## LiF (rock salt): solving for the biaxial strain in the plane normal to [001] at a wanted band gap

For LiF (rock salt), I searched for the biaxial strain in the plane normal to [001] that gives a band gap of 8.58 eV within 0.01 eV, using PBE in the unnamed plane-wave code. The setting can only take the values 0, +0.4, +1.23 and +2.21 %.

The initial calculation at 0 % gives 8.83 eV. Result of the first run is too high, and it was taken at the outermost setting. The search therefore continues on the only side left, with +1.23 %, giving 8.69 eV.

A straight line through the last two runs hits the target at about +2.20 %. The nearest available setting is +2.21 %, which gives 8.58 eV. This is on target: 8.58 eV at +2.21 %. Total: three runs.